The search determines the thickness of a film with (100) faces at which the density of states near the Fermi level of WO2 (rutile) reaches 0.25 states/eV per atom to within 0.01 states/eV per atom, using AM05 calculations in SIESTA. The computed data cover only the settings 7.5, 10, 12.5 and 15 Å.

A first calculation at 12.5 Å yields 0.28 states/eV per atom. This is too high, and the direction is not yet known, so a second run is made at 7.5 Å, giving 0.35 states/eV per atom.

Reversing direction, the next run at 15 Å yields 0.24 states/eV per atom. This meets the target within the tolerance and concludes the search.